Calculations with SevenNet-l3i5 in SevenNet were used to find at which biaxial strain in the (0001) plane the mean nearest-neighbour distance of KLiTa2O6 (R3) came to 2.019 Å, within 0.001 Å. At no setting other than -1.5, -0.75, 0 and +1.5 % was a run possible.

The run at 0 % came first and gave 2.027 Å. It was known that stretching a crystal usually moves its atoms apart. As the value was too high, -0.75 % was chosen next, and it gave 2.022 Å.

A straight line through the last two runs reached the target at about -1.20 %. The nearest available setting, -1.5 %, gave 2.019 Å. With this value inside the tolerance, the search was complete after three runs.

All runs were recorded in the table below, in the order in which they were carried out.

| strain (%) | mean nearest-neighbour distance (Å) |
|---|---|
| 0 | 2.027 |
| -0.75 | 2.022 |
| -1.5 | 2.019 |